### Crystals of space group Pmma that contain germanium: selection by Young's modulus

Candidates: 9 crystals of space group Pmma that contain germanium. Target Young's modulus 176.5 GPa ± 7.0 GPa. One calculation per candidate, MACE-MPA-0, MACE.

Earlier calculations give the following mean nearest-neighbour distance for the candidates.

```
candidate  mean nearest-neighbour distance (Å)
SrCaGe2O6                                 2.06
ZnGeSnO4                                  2.07
ZnCdGeO4                                  1.98
Co3PdSiGe                                 2.38
HfTiGe2                                   2.69
PdIr3SiGe                                 2.50
PdPt3SiGe                                 2.52
LaGeNO2                                   2.07
ZrPtGe2                                   2.68
```

Guide for the search: in earlier results for crystals of space group Pmma that contain germanium, Young's modulus mostly falls as mean nearest-neighbour distance rises, a larger mean nearest-neighbour distance going with a lower Young's modulus.

The first candidate, HfTiGe2, gives 81.6 GPa. To bring the result up, Co3PdSiGe is calculated next, with a smaller mean nearest-neighbour distance of 2.38 Å. It gives 177.2 GPa. This is the crystal sought. Search closed.